Share of Sn replaced by Ge as a control on the Poisson's ratio of Si3Sn (P3m1)

We ask at which share of Sn replaced by Ge the Poisson's ratio of Si3Sn (P3m1) reaches 0.247, within 0.003, and answer this with MACE-MPA-0 calculations in MACE. No settings other than 0, 33.3, 66.7 and 100 % were considered in the runs.

A first calculation at 66.7 % gives a value of 0.262.

As the result is too high and the direction of change is not yet known, a second calculation at 0 % follows, giving 0.301.

A straight line through the last two runs reaches the target at about 92 %. The nearest available setting is 100 %, which gives 0.246.

This meets the target of 0.247 within the tolerance, which concludes the search after three runs.